Here we search among 13 sheets that contain tin for a crystal with a minimum direct gap of 4.377 eV, give or take 0.100 eV. Each candidate is calculated separately with rev-vdW-DF2 in VASP 6.6.1.

The table below lists the mean nearest-neighbour distance of all candidates, taken from calculations done earlier.

| candidate | form | mean nearest-neighbour distance (Å) |
|---|---|---|
| Sn2Pb2TeS3 | single layer | 2.721 |
| PtSnSe4 | 3 layers | 2.571 |
| SnPbTe2 | 2 layers | 2.979 |
| SnO | 5 layers | 2.245 |
| ZnSnSeS | single layer | 2.500 |
| SnSO4 | single layer | 1.605 |
| SnF4 | 2 layers | 1.968 |
| SnO2 | 5 layers | 2.116 |
| PtSnS4 | 3 layers | 2.436 |
| Sn3Se5S | single layer | 2.678 |
| ZrSn2S6 | single layer | 2.574 |
| SnBiSbTe4 | parallel, Te over a deeper Te | 3.098 |
| Pt2SnS6 | single layer | 2.415 |

A helpful pattern comes from earlier results for sheets that contain tin: when the mean nearest-neighbour distance is larger, the minimum direct gap is mostly smaller. We use this to decide where to look.

1. A first calculation for SnO gives 1.762 eV.
2. Since the result is too low, the next candidate should have a smaller mean nearest-neighbour distance. SnSO4, at 1.605 Å, gives 4.407 eV.

So this is the crystal we were looking for, with a result close enough to 4.377 eV. The search took two runs.